# Finding a target effective hole mass among crystals of four elements

The aim was to find which of 10 crystals of four elements had an effective hole mass of 0.327 mₑ, within 0.070 mₑ. The effective hole mass was calculated for one candidate at a time with PBE in the unnamed code.

The table below lists the minimum direct gap of the candidates, taken from earlier calculations.

```json
[
  {"candidate": "Sc4AlGaN6 (C2)", "minimum direct gap (eV)": 1.5},
  {"candidate": "NaLuTi2O6 (Amm2)", "minimum direct gap (eV)": 2.9},
  {"candidate": "YAlIn2N4 (Cm)", "minimum direct gap (eV)": 0.9},
  {"candidate": "LaYAl2O6 (P-3m1)", "minimum direct gap (eV)": 3.6},
  {"candidate": "Sc2TaNbO8 (Cmmm)", "minimum direct gap (eV)": 2.3},
  {"candidate": "AlGa3B2P6 (Cm)", "minimum direct gap (eV)": 1.5},
  {"candidate": "HfSi4GeN8 (Pm)", "minimum direct gap (eV)": 2.8},
  {"candidate": "Zn2Cd2Te3Se (R3m)", "minimum direct gap (eV)": 0.4},
  {"candidate": "Zn3CdSeS3 (Cm)", "minimum direct gap (eV)": 1.4},
  {"candidate": "Mg2ZrHfS6 (R3)", "minimum direct gap (eV)": 2.0}
]
```

For crystals of four elements, earlier results indicated that the effective hole mass is mostly larger where the minimum direct gap is larger. This was used to pick candidates.

The search started from LaYAl2O6, which gave 1.772 mₑ.

The result was above the target, and the next candidate was chosen with a smaller minimum direct gap. This was AlGa3B2P6 (1.5 eV), which gave 0.268 mₑ.

The search ended here, since this crystal was the one being looked for.